The aim of this numerical experiment is to find, among 12 crystals that contain tin, one whose minimum direct gap is 0.346 eV within 0.060 eV. The minimum direct gap is calculated with HSE06 in PySCF 2.15.1, one candidate at a time. The crystal structures were taken from an earlier relaxation with r2SCAN. To guide the search, we use the mean atomic mass, which is known for each candidate and is shown below.

```
candidate,structure,mean atomic mass (u)
Si2Sn,I-4m2,58
SnPb3Se4,Cmmm,132
Sn4Te2SeS,Pm,105
SnPb3Te4,Cmmm,156
CdCu2SnTe4,I-42m,109
SnPb3S4,Cmmm,109
SnS,Pnma,75
SiSnPb2As4,I-4,108
TiSnO3,cubic perovskite,43
Si3Ge4Sn,Amm2,62
Ge3SnTe4,C2/m,106
Si5GeSn2,Cmm2,56
```

In earlier results for crystals that contain tin, those with a higher mean atomic mass have mostly shown a smaller minimum direct gap, and the selection of candidates relies on this. As the first candidate we take SnS. Its minimum direct gap comes out at 1.778 eV. Because the last result is too high, we move to SnPb3Se4, whose mean atomic mass of 132 u is higher. The calculation yields 0.377 eV. After two runs, SnPb3Se4 is found to meet the target of 0.346 eV, with a value of 0.377 eV.